### Finding the biaxial strain in the (001) plane at which SiGeN2O (P2_1) reaches a given volume per atom

The task is to find the biaxial strain in the (001) plane for which the volume per atom of SiGeN2O (P2_1) equals 13.658 Å³, allowing 0.050 Å³. Runs are done with PBE in CP2K. Calculations are limited to the settings -2.4, -1.2, 0, +1.2 and +2.4 %.

The first calculation, at 0 %, comes out at 13.162 Å³. +2.4 % next, because the value is too low and stretching a crystal usually gives it more volume. Result: 13.645 Å³. That meets the target of 13.658 Å³ within tolerance. No further runs needed.